The aim was a band gap of 4.03 eV for KSrCO3F (P-6m2), with a tolerance of 0.01 eV, reached by varying the biaxial strain in the (11-20) plane. All runs were done in VASP at the PBE level. Runs were available for 0, +1, +2 and +3 %, and only for these.

A first run was made at 0 %. It gave 4.08 eV. The value from the first run was too high. That run had used an extreme setting, so all remaining settings lay on one side of it, and +2 % came next, giving 3.98 eV. A straight line through the last two runs reached the target at about +1.0 %. The nearest available setting was +1 %, which gave 4.03 eV. The search ended here, since the result was within the tolerance.